The aim here is to find the strain along [111] under uniaxial stress at which the density of TaC (rock salt) reaches 14.536 g/cm³, within 0.009 g/cm³. This is done with calculations using PBEsol in GPAW. It should be kept in mind that runs are possible only at -1.5, -0.75, 0, +0.75 and +1.5 %.

The search starts at 0 %, where the result is 14.611 g/cm³. The current result is too high. From physics it is known that stretching a crystal usually lowers its density. Following this, the next run used +0.75 % and gave 14.565 g/cm³. A linear estimate from the last two runs gives about +1.22 %. The next run is therefore made at +1.5 %, the nearest available setting, and gives 14.518 g/cm³. The search ends without a match. The results for +0.75 % and +1.5 % bracket the target of 14.536 g/cm³, but both are outside the tolerance, and there is no setting between them. The nearest result is 14.518 g/cm³, from +1.5 %. Drawing a straight line between the two results gives an estimate of about +1.21 % for the target.